# Which value of the biaxial strain in the (0001) plane gives TiMn2 (P6_3/mmc) the wanted density

At which biaxial strain in the (0001) plane does the density of TiMn2 (P6_3/mmc) come to 7.55 g/cm³, within 0.01 g/cm³? We answered this with LDA calculations in CP2K. Only -2.25, -1.5, -0.75 and 0 % are available as settings for the runs.

A first calculation at -0.75 % yields 7.44 g/cm³.

It is known that stretching a crystal usually lowers its density. The result so far was too low, so the next setting was -1.5 %. This gave 7.50 g/cm³.

From a straight line through the last two results, the target lies at about -2.13 %. At -2.25 %, the closest setting, the value is 7.55 g/cm³.

This meets the target within the tolerance. The search required three runs.

Each run from the steps above is given in the table below, in the order performed.

| strain (%) | density (g/cm³) |
|---|---|
| -0.75 | 7.44 |
| -1.5 | 7.50 |
| -2.25 | 7.55 |